At what pressure does the density of states near the Fermi level of SrFe2As2 (I4/mmm) reach 0.391 states/eV per atom, within 0.008 states/eV per atom? We answer this with calculations using SCAN in VASP 6.6.1. Only the following settings are available for runs: 0, 2.5, 5 and 10 GPa.

A first calculation at 0 GPa yields 0.545 states/eV per atom.

The result at the extreme setting exceeds the target, which leaves settings on a single side. Of these, 2.5 GPa is the next to run, and it returns 0.516 states/eV per atom.

Not far enough yet. The next setting along the same direction is 5 GPa, and it gives 0.479 states/eV per atom.

Drawing a straight line through the last two results, we expect the target near 10.9 GPa. We run at 10 GPa, the closest setting available, and obtain 0.387 states/eV per atom.

This result is close enough to the target of 0.391 states/eV per atom, and we stop here after four runs.

The table below lists every run described above, in the order in which it was carried out.

\begin{tabular}{lr}
\hline
pressure (GPa) & DOS within 0.2 eV of the Fermi level (states/eV per atom) \\
\hline
0 & 0.545 \\
2.5 & 0.516 \\
5 & 0.479 \\
10 & 0.387 \\
\hline
\end{tabular}